Among 10 nitrogen-doped crystals that contain carbon, we look for one whose substitution energy lies within 0.050 eV of −1.050 eV. The calculations use UPET at the PET-OMAD-S level, one candidate at a time.

For reference, the table below lists the change in volume per atom of every candidate, taken from earlier calculations.

```
candidate,crystal structure,defect,change in volume (%)
NbSi3C4,P3m1,"N-doped, cell of 32 atoms",-0.664
Si4GeC3,P-4m2,"N-doped, cell of 32 atoms",-0.357
TaC,I4/mmm,"N-doped, −1.6% biaxial strain in the (001) plane, cell of 32 atoms",-0.059
Zr4Al2CS,P-3m1,"N-doped, cell of 32 atoms",-0.654
TiNb3Al2C2,P3m1,"N-doped, cell of 32 atoms",-0.378
Si3GeC4,P3m1,"N-doped, cell of 32 atoms",-0.547
Si3Ge2SnC2,P3m1,"N-doped, cell of 32 atoms",2.612
Ta2WMoC4,Amm2,"N-doped, cell of 24 atoms",-0.493
GePb2C,R3m,"N-doped, cell of 28 atoms",0.826
MoSi5C6,Cm,"N-doped, cell of 36 atoms",-0.574
```

Earlier results for nitrogen-doped crystals that contain carbon show that those with a larger change in volume per atom mostly have a higher substitution energy, and this guides the choice of the next candidate.

1. The calculation for N-doped NbSi3C4, the first candidate, yields a substitution energy of −2.247 eV.
2. Since the value is too low, N-doped GePb2C is tried next because of its larger change in volume per atom of 0.826 %. Its result is −1.296 eV.
3. The result lies below the target. We therefore move to a larger change in volume per atom and try N-doped Si3Ge2SnC2 (2.612 %), which gives −1.036 eV.

The search stops at N-doped Si3Ge2SnC2, which gives −1.036 eV and so meets the target of −1.050 eV after three runs.